Search over strain along [010] under uniaxial stress for a set transverse strain of TiMoN (Imma)

The task is to find the strain along [010] under uniaxial stress for which the transverse strain of TiMoN (Imma) equals 0.26 %, allowing 0.03 %. Runs are done with PET-OMAD-S in UPET. The available settings are -1, -0.5, +0.5 and +1 %. No runs are possible between or beyond them.

At -0.5 % the result is 0.15 %.

As the value is too low and a crystal that is stretched in one direction usually shrinks across it, the search moves to -1 %. This gives 0.32 %.

The target of 0.26 % lies between the results of the neighbouring settings -1 % and -0.5 %. Both fall outside tolerance, so the search stops here. -1 % is the nearer, at 0.32 %. A straight line between them meets the target at roughly -0.82 %.